We want to find the biaxial strain in its plane that brings the minimum direct gap of W3MoSe6S2 (single layer) to 1.85 eV, within 0.02 eV. The minimum direct gap is calculated with GFN1-xTB, using tblite. Calculations can be run only at the following settings: -1, 0, +1 and +2 %.

At +2 %, the first calculation gives 1.59 eV. The starting setting sat at the edge of what is available, and the value it produced is too low. That leaves only settings on one side. Running +1 % next gives 1.72 eV.

A straight line through the last two runs reaches the target at about 0.0 %. The nearest available setting is 0 %, which gives 1.86 eV. That result is close enough to 1.85 eV, and the search stops.